### Searching crystals of space group Pmm2 for a chosen mean nearest-neighbour distance

Which of 10 crystals of space group Pmm2 has a mean nearest-neighbour distance of 2.0841 Å, within 0.0200 Å? We calculate the mean nearest-neighbour distance with PBEsol in Quantum ESPRESSO, one candidate at a time. The table below lists the mean atomic mass of each candidate, which is already known.

| candidate | mean atomic mass (u) |
|---|---|
| TaNbSi2 | 82.5 |
| TaNbGe2 | 104.8 |
| TaNbC2 | 74.5 |
| YAlIn2N4 | 50.2 |
| WMoC2 | 76.0 |
| NbRuN2 | 55.5 |
| Zr3HfO8 | 48.3 |
| K2TaNbO6 | 44.8 |
| Al5GaAs6 | 54.5 |
| V2GeSnH2 | 49.2 |

For crystals of space group Pmm2, a higher mean atomic mass has mostly gone together with a larger mean nearest-neighbour distance in earlier results, and this helps us decide which candidate to try.

1. For TaNbC2, the first candidate, the calculated mean nearest-neighbour distance is 2.2514 Å.
2. Too high. The next choice is Al5GaAs6, with a lower mean atomic mass of 54.5 u, and it yields 2.4577 Å.
3. For Al5GaAs6, the value moved away from the target, contrary to the rule of thumb. This shows that the mean atomic mass does not decide everything, and we continue. Since the result is above the target, we look for a lower mean atomic mass. Zr3HfO8, at 48.3 u, gives 2.0714 Å.

The search ends here, as this crystal matches what we were looking for.